# Adjusting biaxial strain in the (0001) plane to reach a set volume per atom for K3P (P6_3/mmc)

Calculations with r2SCAN in VASP are used to find the biaxial strain in the (0001) plane at which the volume per atom of K3P (P6_3/mmc) equals 36.42 Å³ to within 0.10 Å³. No settings other than 0, +1.2, +2.4 and +3.6 % can be run.

The first run, at +3.6 %, gives 37.24 Å³.

Status: the value is too high. It is known that stretching a crystal usually gives it more volume. Setting +1.2 % lies on the side this indicates, and its result is 35.73 Å³.

The last two runs, joined by a straight line, point to roughly +2.3 %. Run at +2.4 %: 36.48 Å³.

That meets the target of 36.42 Å³ within the set tolerance, so no further runs are needed.

The runs described above are listed below in the order in which they were carried out.

| strain (%) | volume per atom (Å³) |
|---|---|
| 3.6 | 37.24 |
| 1.2 | 35.73 |
| 2.4 | 36.48 |